Given 8 crystals that contain aluminium, we look for one whose maximum zone-centre phonon frequency without LO shift equals 312.11 cm⁻¹ within 10.00 cm⁻¹, calculating candidates one by one with PBE+D4 in VASP 6.6.1.

From earlier calculations, the candidates have the following volume per atom:

| candidate | structure | volume per atom (Å³) |
|---|---|---|
| InAlSb2 | P-4m2 | 31.8 |
| Al5CuS8 | F-43m | 17.3 |
| Al5AuS8 | F-43m | 18.1 |
| AlInSbAs | Pmm2 | 28.5 |
| AlP | zinc blende | 20.2 |
| AlN | wurtzite | 10.4 |
| AlN | zinc blende | 10.4 |
| Al2SeS | P-6m2 | 22.8 |

The choice is guided by a trend seen in earlier results for crystals that contain aluminium: a larger volume per atom mostly comes with a lower maximum zone-centre phonon frequency without LO shift.

Start with Al5AuS8. The result is 481.76 cm⁻¹. The result exceeds the target. We therefore choose AlInSbAs, whose volume per atom is larger (28.5 Å³), and obtain 327.21 cm⁻¹. Drawing a straight line through the last two points gives a target volume per atom of about 29.5 Å³. The candidate closest to this is InAlSb2, with 31.8 Å³. It yields 311.43 cm⁻¹. The result meets the target of 312.11 cm⁻¹, so this is the crystal that was looked for.